Picking a candidate from crystals that contain boron by minimum direct gap

This memo tracks a search through 11 crystals that contain boron for a minimum direct gap of 2.08 eV, within 0.20 eV. Each candidate is run separately with PBEsol0 in VASP. We did not relax the structures in this step. That had already been done with PBE. The table gives the mean atomic mass of each candidate, which is known in advance.

<table>
<tr><th>candidate</th><th>structure</th><th>mean atomic mass (u)</th></tr>
<tr><td>ScBN2</td><td>Cm</td><td>21</td></tr>
<tr><td>AlGa2BAs4</td><td>Pm</td><td>60</td></tr>
<tr><td>Al2BAsN4</td><td>Pm</td><td>24</td></tr>
<tr><td>AlGaBP3</td><td>P3m1</td><td>33</td></tr>
<tr><td>B3PN2</td><td>Imm2</td><td>15</td></tr>
<tr><td>Al4B2Sb4AsP</td><td>P3m1</td><td>60</td></tr>
<tr><td>B2PN</td><td>R3m</td><td>17</td></tr>
<tr><td>AlGaBN3</td><td>P3m1</td><td>25</td></tr>
<tr><td>BN</td><td>wurtzite</td><td>12</td></tr>
<tr><td>Al7BN8</td><td>Pm</td><td>19</td></tr>
<tr><td>InB3P4</td><td>P-43m</td><td>34</td></tr>
</table>

Earlier work on crystals that contain boron gives a useful rule of thumb: higher mean atomic mass, mostly smaller minimum direct gap. That is what steers the next pick.

First up is ScBN2, with a minimum direct gap of 2.39 eV.

Since the value is too high, we try Al2BAsN4, which has a higher mean atomic mass of 24 u. Result: 4.08 eV.

That went the wrong way. Al2BAsN4 does not follow the rule of thumb, which tells us mean atomic mass is not all that counts. On with the search. Since the value is too high, we try InB3P4, which has a higher mean atomic mass of 34 u. Result: 1.26 eV.

A linear estimate from the last two points lands at about 31 u for mean atomic mass. The closest remaining candidate is AlGaBP3 (33 u), which gives 2.24 eV.

The search is done, since this crystal is the match. Total: four runs.